The shear strain between [110] and [001] is sought at which the mean nearest-neighbour distance of GaSb (zinc blende) comes to 2.6366 Å (tolerance 0.0005 Å). Method: PBEsol in Quantum ESPRESSO 7.5. Runs can be made at 0, +0.75, +1.5 and +2.25 % only.

At 0 %: 2.6434 Å.

Since the first run, at an end setting, already gave a value that is too high, only one side is left. Next: +0.75 %, giving 2.6400 Å.

The last two runs, joined by a straight line, point to about +1.50 %. At +1.5 %, the closest available, the result is 2.6365 Å.

This is within the tolerance of the target, so the search ends.